Reaching a target Fermi velocity in HfNbN2 (P-6m2) by adjusting the strain along [11-20] under uniaxial stress

This section asks what strain along [11-20] under uniaxial stress brings the Fermi velocity of HfNbN2 (P-6m2) to 4.77 ×10⁵ m/s. A tolerance of 0.01 ×10⁵ m/s applies, and the calculations use PBEsol in Elk. No settings other than -1, 0, +1 and +2 % can be run.

At 0 %, the first calculation gives 4.71 ×10⁵ m/s. The target lies above this value. A second run at +1 % is needed to see which way the value moves. It returns 4.65 ×10⁵ m/s. A linear estimate from the last two results points to about -1.0 %. The closest setting that can be used is -1 %. It yields 4.76 ×10⁵ m/s. The target of 4.77 ×10⁵ m/s is thus met within the tolerance. The search ends after three runs.